Using UPET 0.3.1 at the PET-OMAD-S level, we search for the share of N replaced by As at which the mean nearest-neighbour distance of AlN (rock salt) equals 2.14 Å within 0.04 Å. Calculations could be carried out only at 0, 25, 50, 75 and 100 %.

The first run, at 50 %, gives 2.36 Å.
This value is too high, and since a single run does not indicate the direction of change, a second run is made at 25 %. It gives 2.23 Å.
A linear estimate from the last two runs gives about 8 %. The nearest setting that can be used is 0 %, yielding 2.02 Å.
The target of 2.14 Å lies between the results for 0 % and 25 %, which are neighbouring settings, but neither result falls within the tolerance. The closer of the two is 25 %, at 2.23 Å. Linear interpolation between them reaches the target at approximately 14 %.

The table below lists each of the runs discussed, in the order of execution.

```
share replaced (%)  mean nearest-neighbour distance (Å)
50                                                 2.36
25                                                 2.23
0                                                  2.02
```